# Picking a crystal by its band gap among crystals of space group P6_3/mmc that contain oxygen

We are looking among 12 crystals of space group P6_3/mmc that contain oxygen for one with a band gap of 1.7 eV, give or take 0.1 eV. Each candidate is calculated separately with LDA in CP2K 2026.2. The crystal structures were relaxed beforehand with PBE, a different method from the one used here. Here is the mean atomic mass of every candidate, which we know beforehand.

```
candidate  mean atomic mass (u)
GaInCu2O5                    44
YMnO3                        38
Zn4GaInO7                    43
AlInO3                       38
AlAgO2                       42
ScInO3                       42
GaAgO2                       52
Zn2GaInO5                    44
LaCrO3                       48
Zn4AlInO7                    40
Mg2GaInO5                    35
ScZn4InO7                    41
```

The choice follows a trend seen for crystals of space group P6_3/mmc that contain oxygen. Earlier results show that a higher mean atomic mass mostly comes with a smaller band gap.

1. We start with YMnO3: 0.0 eV.
2. Below the target, so a lower mean atomic mass is next: Mg2GaInO5 with 35 u. Result: 1.8 eV.

That is close enough to 1.7 eV. This crystal is the answer, and the search took two runs.